**Biaxial strain in the (001) plane needed for a given volume per atom in CuBSe2 (I-42d)**

The aim is to find the biaxial strain in the (001) plane at which CuBSe2 (I-42d) has a volume per atom of 17.063 Å³, within 0.010 Å³. Method: PBEsol in CP2K. Runs are possible only at the following settings: 0, +0.5, +1 and +1.5 %.

A run at 0 % yields 16.984 Å³. So far the result is too low. Because stretching a crystal usually gives it more volume, the search moves to +0.5 %, which gives 17.057 Å³. This meets the target of 17.063 Å³ within the tolerance, and the search ends after two runs.